For ZrSnSe2S2 (P-4), the pressure giving a band gap of 0.722 eV within 0.010 eV is located with LDA calculations in CP2K 2026.2. Before the calculations, each structure was relaxed with r2SCAN. Computations were restricted to 0, 1.5, 3, 4.5 and 6 GPa.

The first run, at 0 GPa, gives 0.957 eV. The first run used an extreme setting and gave a value above the target, so only settings on one side remain. The next is 3 GPa, which gives 0.845 eV.

A straight line through the last two runs reaches the target at about 6.3 GPa. The nearest available setting, 6 GPa, gives 0.725 eV. The result matches the target of 0.722 eV within tolerance, and no further runs are needed.